The aim was a band gap of 4.86 eV for Si2N2O (Cmc2_1), to within 0.02 eV, by adjusting the biaxial strain in the (001) plane. The calculations used LDA in the unnamed plane-wave code. Runs are possible at 0, +1, +2 and +3 % and at no other settings.

At +2 %, the calculation gives 4.72 eV. Too low, but with only one run the direction is unknown. A run at +3 % gave 4.59 eV.

A straight line through the last two runs reaches the target at about +0.9 %. The nearest available setting is +1 %, which gave 4.85 eV. With the result inside the tolerance, the search stops at this point.